Finding the strain along [11-20] under uniaxial stress at which WMoS4 (P-6m2) reaches a target density

Calculations with PET-OMAD-S+D3(BJ) in UPET 0.3.1 are used to find the strain along [11-20] under uniaxial stress at which the density of WMoS4 (P-6m2) equals 6.790 g/cm³ to within 0.010 g/cm³. Within this work, runs are possible at -2.4, -1.2, 0, +1.2 and +2.4 % and at no other settings.

The first run, at 0 %, gives 6.886 g/cm³. It is known that stretching a crystal usually lowers its density. With the present value too high, the next run therefore uses +1.2 %, which yields 6.838 g/cm³. According to a linear estimate from the last two runs, the target lies near +2.4 %. The closest available setting, +2.4 %, gives 6.790 g/cm³. The tolerance is satisfied at this point, which concludes the search.